### Finding the pressure at which CaClF (P4/nmm) has the desired static permittivity

This search concerns CaClF (P4/nmm): which pressure brings its static permittivity to 9.24, within 0.10? Each run is a calculation with PBEsol in VASP 6.6.1. The available settings are limited to 0, 2.5, 5 and 10 GPa, and no runs can be made at other values.

Starting at 0 GPa, the result is 10.46. Since the first run was made at an extreme setting and returned a value that was too high, the search can continue in one direction only. The next run used 5 GPa and gave 8.53. A linear estimate through the two latest runs gives about 3.2 GPa. The run at the nearest setting, 2.5 GPa, yields 9.29. With 9.29 at 2.5 GPa, the target of 9.24 is met after three runs.